Screening crystals that contain copper by mean nearest-neighbour distance

Which of 14 crystals that contain copper has a mean nearest-neighbour distance of 2.06 Å, within 0.03 Å? We calculate the mean nearest-neighbour distance with SevenNet-l3i5 in SevenNet 0.13.0, one candidate after another. We start from the known mean atomic mass of the candidates, listed below.

```
candidate	mean atomic mass (u)
YGa3Cu4O8 (C2/m)	42.5
Ni3Cu3Sn2 (R-3m)	75.5
Co2CuGe2 (Pmma)	65.3
EuCuP (P6_3/mmc)	82.2
InCu2Ag (Pm)	87.4
Co2Ni2CuPd3 (Pmm2)	77.3
CoNiCu2 (Cm)	61.2
CuScO2 (P6_3/mmc)	35.1
ScCu (CsCl type)	54.3
CaCuPbO4 (I4mm)	53.5
CoCuRhIr (P3m1)	104.4
Ba2CuO3 (Immm)	64.4
ScHfTiCuO6 (R3)	43.1
Cu12W (Im-3)	72.8
```

For crystals that contain copper, earlier results link a higher mean atomic mass to a mostly larger mean nearest-neighbour distance, and the search relies on this link.

1. We calculate Co2Ni2CuPd3 first and obtain 2.54 Å.
2. This is too high, so we turn to a crystal with a lower mean atomic mass: YGa3Cu4O8, with 42.5 u, which gives 1.91 Å.
3. The last two results, joined by a straight line, point to a mean atomic mass of about 50.8 u. Among the candidates left, CaCuPbO4 with 53.5 u is nearest, and its result is 2.07 Å.

The result matches the target within the tolerance, which identifies this crystal as the one sought.